The band gap of crystals that contain magnesium: finding a match to a target

One at a time, 10 crystals that contain magnesium are calculated with rev-vdW-DF2 in VASP until one has a band gap of 1.085 eV, within 0.200 eV.

For each candidate, the formation energy is known from earlier calculations:

```
candidate  structure  formation energy (eV/atom)
Mg3ICl5         P31m                     -1.9321
MgPbS2         P-6m2                     -0.8156
MgSn2O3         P4mm                     -1.7700
MgPb3O4         P4mm                     -1.5285
MgGe3O4         P4mm                     -1.5066
MgSn3O4         P4mm                     -1.6903
MgCu3S4         P4mm                     -0.3224
MgGeO3           R-3                     -2.3491
MgSn5S6         P4mm                     -0.5818
MgIn2H8        P-3m1                      0.1428
```

The choice is guided by earlier results for crystals that contain magnesium: where the formation energy is higher, values of band gap are mostly lower. First comes MgPbS2, which gives 0.000 eV. Too low. Moving to a lower formation energy, the next candidate is MgGe3O4 (-1.5066 eV/atom), which yields 1.027 eV. This is the crystal that was looked for, and the search ends.